Task: find the biaxial strain in the (001) plane at which the density of TiCoCu2 (P4mm) reaches 7.948 g/cm³, within 0.010 g/cm³. Each trial is a PBEsol calculation in VASP. Runs can only be set up at the following settings: 0, +0.5, +1 and +1.5 %.

At 0 %, the first run gives 8.020 g/cm³.

So far the result is too high, and it is known that stretching a crystal usually lowers its density. The search therefore continues with +1 % and obtains 7.925 g/cm³.

With the target between the values at 0 % and +1 %, a run at +0.5 %, which lies between them, gives 7.973 g/cm³.

Since 7.948 g/cm³ lies between the results for the adjacent settings +0.5 % and +1 %, and neither is within the tolerance, no available setting fits. The best we can report is +1 %, giving 7.925 g/cm³. Linear interpolation between the two suggests about +0.76 %.